**Screening crystals with the Heusler structure for a target maximum atomic spin moment**

This search goes through 12 crystals with the Heusler structure to find one with a maximum atomic spin moment of 2.13 μB within 0.10 μB. The calculations use PBEsol in SIESTA 5.4.2, one crystal at a time.

Previous calculations have established the density of states near the Fermi level of each candidate. These values are collected here.

```
candidate,DOS within 0.2 eV of the Fermi level (states/eV per atom)
FeRu2Sn,0.64
CrRu2Si,0.39
MnAg2Sn,0.31
VNi2Sn,1.23
MnAlNi2,0.66
CrCo2Ge,0.62
TaMn2Al,0.75
NiPt2Ru,1.29
MnAu2Sn,0.29
MnNi2Sn,0.63
NbMn2Al,0.75
FeRu2Si,0.67
```

In earlier results for crystals with the Heusler structure, crystals with a higher density of states near the Fermi level were mostly found to have a smaller maximum atomic spin moment. This is taken into account when selecting the next candidate.

For MnAu2Sn, the first crystal calculated, the result is 4.00 μB.

To bring the value down, we go to a higher density of states near the Fermi level. The candidate TaMn2Al, at 0.75 states/eV per atom, gives 1.16 μB.

Following a straight line through the last two results, the target should lie near a density of states near the Fermi level of 0.59 states/eV per atom. The closest remaining candidate, CrCo2Ge at 0.62 states/eV per atom, gives 2.03 μB.

The search is complete after three runs, with this crystal as the result.